Tuning the uniaxial stress of Zr2HfTiO8 (I-4) by strain along [110] under uniaxial stress

At which strain along [110] under uniaxial stress does the uniaxial stress of Zr2HfTiO8 (I-4) reach -1.035 GPa, within 0.020 GPa? Calculations with MACE-MPA-0 in MACE answer this. Calculations can be run at -2, -1, +1 and +2 % only.

Starting at +2 % gives -1.089 GPa. Because the first run, at the end of the range, already came out too low, the search moves to the remaining side and continues with +1 %: -1.048 GPa. This meets the target within the tolerance. The search ends after two runs.